**Finding the pressure that gives Sr3BiAs (Pm-3m) a chosen mean nearest-neighbour distance**

This part searches for a value of the pressure that brings the mean nearest-neighbour distance of Sr3BiAs (Pm-3m) to 3.0473 Å. Results within 0.0060 Å count as a match. The method is r2SCAN, and the program is the unnamed code. The calculations can only be done at 0, 1.5, 3 and 4.5 GPa.

At 1.5 GPa, the first run gives 3.1217 Å. So far the result is too high. Since pressure usually brings the atoms closer together, the next setting should be 3 GPa. The run with 3 GPa gives 3.0824 Å.

A linear estimate from the last two runs puts the target near 4.3 GPa. The closest setting I can use is 4.5 GPa. The result there is 3.0484 Å. The result matches 3.0473 Å within the tolerance. So the search stops after three runs.